Problem: which of 12 crystals of two elements has an elastic constant C11 of 666 GPa, within 10 GPa? I calculate the elastic constant C11 with PW91 in SIESTA 5.4.2, one candidate at a time.

I start from the mean nearest-neighbour distances found in earlier calculations, listed here for each candidate.

| candidate | structure | mean nearest-neighbour distance (Å) |
|---|---|---|
| NbC | rock salt | 2.25 |
| RuSi | P2_13 | 2.40 |
| YIn3 | Cu3Au type | 3.29 |
| SrCl2 | fluorite | 3.05 |
| Si3Ge5 | P-43m | 2.45 |
| InP | wurtzite | 2.59 |
| Ni3Si | Cu3Au type | 2.48 |
| NiCu3 | Cu3Au type | 2.53 |
| MgAu | CsCl type | 2.85 |
| GaP | wurtzite | 2.40 |
| ZnAg | CsCl type | 2.74 |
| OsSi | P2_13 | 2.39 |

I choose using a trend from earlier results for crystals of two elements: where the mean nearest-neighbour distance is larger, the elastic constant C11 is mostly lower. I start with Si3Ge5, whose elastic constant C11 comes out as 126 GPa. The value is too low, so the next candidate is NbC, with a smaller mean nearest-neighbour distance of 2.25 Å. It yields 660 GPa. With this I have found the crystal for the target of 666 GPa after two runs.